Question: which of 8 crystals that contain indium has an effective electron mass of 0.13 mₑ, within 0.02 mₑ? The effective electron mass is calculated with PBEsol+D3 in SIESTA, one candidate at a time.

Earlier calculations give the minimum direct gap of each candidate:

| candidate | minimum direct gap (eV) |
|---|---|
| In2HgSe4 (I-4) | 0.5 |
| In3AsP2 (Imm2) | 0.4 |
| ZnIn2SnO6 (R3) | 1.1 |
| LiInO2 (R-3m) | 2.5 |
| InSe (P6_3/mmc) | 0.3 |
| LiInS2 (R-3m) | 1.7 |
| AlIn2Cu3O6 (C2/m) | 1.2 |
| In4Se3S (C2/m) | 0.4 |

Since a larger minimum direct gap has mostly meant a larger effective electron mass for crystals that contain indium in earlier results, the next candidate is picked by its minimum direct gap.

Starting with In3AsP2, the calculated effective electron mass is 0.03 mₑ.

Since the result falls short of the target, the next candidate is chosen with a larger minimum direct gap. This is ZnIn2SnO6, with a minimum direct gap of 1.1 eV, and its calculation yields 0.16 mₑ.

The result is too high. Next comes In2HgSe4, whose minimum direct gap is smaller (0.5 eV). It gives 0.06 mₑ.

Search closed without a match. The results so far and the search rule place the wanted crystal at a minimum direct gap between 0.5 eV and 1.1 eV, but none of the untried candidates falls in that range. The closest result was that of ZnIn2SnO6, at 0.16 mₑ.